We go through 14 crystals that contain zirconium one at a time, computing the c-axis product of resistivity and mean free path with PBEsol in the unnamed plane-wave code, until one lands within 1.00 ×10⁻¹⁶ Ω m² of 25.58 ×10⁻¹⁶ Ω m². Earlier calculations give the volume per atom for each candidate, listed in the table below.

```
candidate  structure  volume per atom (Å³)
ZrHfN2        P4/mmm                11.599
ZrTiN         P4/nmm                13.563
ZrWN          P4/nmm                14.169
Zr2WN3         P-3m1                11.089
ZrVN          P4/nmm                12.488
ZrAs             R3m                19.861
Zr2C       CdI2 type                16.898
ZrCo2Si2      I4/mmm                13.143
ZrNbN2         P-6m2                11.049
ZrTe       NiAs type                23.154
ZrWN            P3m1                13.707
ZrWC            P3m1                14.111
ZrCu2Si2      I4/mmm                14.036
ZrHfC            R3m                16.344
```

For crystals that contain zirconium, earlier results link a larger volume per atom to a larger c-axis product of resistivity and mean free path in most cases. That guides which candidate comes next. We start with ZrWC and get 31.29 ×10⁻¹⁶ Ω m². We need a lower value and turn to ZrCo2Si2, with a smaller volume per atom of 13.143 Å³. It returns 8.31 ×10⁻¹⁶ Ω m². Linear estimate: a volume per atom of about 13.870 Å³. Nearest remaining candidate: ZrWN (P3m1) (13.707 Å³). Result: 12.58 ×10⁻¹⁶ Ω m². The result lies below the target. Next is ZrCu2Si2, whose volume per atom is larger (14.036 Å³), and it yields 25.52 ×10⁻¹⁶ Ω m². This is the crystal we want, and the search ends.